# Finding the biaxial strain in the (010) plane that gives MgZnO2 (Cm) its wanted mean nearest-neighbour distance

We ask at which biaxial strain in the (010) plane the mean nearest-neighbour distance of MgZnO2 (Cm) reaches 1.997 Å, within 0.001 Å, and answer this with calculations using MACE-MPA-0 in MACE. Only the settings -1, 0, +1 and +2 % enter the calculations, so the answer must come from among them.

The search starts at −1 %, where the result is 1.985 Å. The current result is too low, and stretching a crystal usually moves its atoms apart. The next run therefore uses 0 % and yields 1.990 Å. The two most recent runs define a straight line that meets the target at about +1.4 %. The run at +1 %, the nearest available setting, gives 1.997 Å. This is within the tolerance of the target value, so the search ends.